Biaxial strain in the (100) plane as a control on the volume per atom of Si4SnC5 (I-4m2)

We ask at which biaxial strain in the (100) plane the volume per atom of Si4SnC5 (I-4m2) reaches 11.814 Å³, within 0.030 Å³, and answer this with PBE calculations in VASP. No settings other than -1.5, -0.75, 0, +0.75 and +1.5 % were considered in the runs.

A first calculation at -0.75 % gives a value of 11.389 Å³. The current value is too low, and the physics offers a clear guide here: stretching a crystal usually gives it more volume. Following this, the search turns to 0 %, where the value is 11.532 Å³.

A linear estimate from the last two results places the target near +1.48 %. We therefore run at +1.5 %, the closest available setting, and obtain 11.826 Å³. With the result now inside the tolerance, the search ends. It required three runs in all.

The table below lists every run described above, in the order in which it was carried out.

| strain (%) | volume per atom (Å³) |
|---|---|
| -0.75 | 11.389 |
| 0 | 11.532 |
| 1.5 | 11.826 |